Among 11 crystals of space group Immm, I looked for one with a longitudinal speed of sound of 5.4 km/s to within 0.1 km/s. The calculations were done with SevenNet-l3i5 in SevenNet, one candidate at a time. Here is the mean nearest-neighbour distance of each candidate, as known from earlier calculations:

| candidate | mean nearest-neighbour distance (Å) |
|---|---|
| SiGe2SnO8 | 1.8615 |
| La2ScS3 | 2.7521 |
| Zr2HfN3 | 2.2687 |
| Nb2CrCN2 | 2.0845 |
| Zr2MoN3 | 2.2341 |
| Ti2SiGeO8 | 1.8585 |
| Mg4ZnO5 | 2.1256 |
| Sc4InN5 | 2.2575 |
| Hf2SiSnO8 | 1.9235 |
| Sn2SN2 | 2.2799 |
| YCr2B6 | 1.9315 |

Among crystals of space group Immm, a larger mean nearest-neighbour distance has mostly gone with a lower longitudinal speed of sound in earlier results. That helped decide which candidate to try.

The first candidate was Mg4ZnO5, with a longitudinal speed of sound of 8.1 km/s.

That is too high, so the next candidate has a larger mean nearest-neighbour distance: La2ScS3, with 2.7521 Å. It gave 5.1 km/s.

Since the result is below the target, I moved to a smaller mean nearest-neighbour distance and took Sn2SN2 (2.2799 Å), which gave 5.4 km/s.

Since that is close enough to 5.4 km/s, this crystal is the one the search was meant to find, and the search ends after three runs.